**Finding the pressure at which AlB5N6 (Amm2) reaches a chosen lattice parameter a**

For AlB5N6 (Amm2), the question is what pressure gives a lattice parameter a of 6.180 Å, within 0.030 Å. Runs at different settings were calculated in VASP 6.6.1 with PBE+D3(BJ). It should be kept in mind that runs are possible only at 0, 1.5, 3 and 4.5 GPa.

The value at 0 GPa, the first setting tried, is 6.626 Å. The current result is too high. From physics it is known that pressure usually shortens the lattice parameters. Following this, the next run used 3 GPa and gave 6.195 Å. With this value inside the tolerance, the search is finished.